The task is to find the strain along [010] under uniaxial stress at which the band gap of Zn5Te2S3 (C2) reaches 2.045 eV, within 0.004 eV. Each run is an r2SCAN calculation in the unnamed code. Before these calculations, all structures had been relaxed with PBEsol. The workflow accepts 0, +1, +2 and +3 % as settings and no others.

A first calculation at 0 % gives 2.130 eV. With the first run at an end of the range and its value too high, only one direction is left to explore. The workflow continues with +1 %: 2.104 eV. Drawing a straight line through the last two results puts the target near +3.3 %. The next run uses +3 % and gives 2.044 eV. The result matches the target 2.045 eV within the tolerance, so no further runs are needed.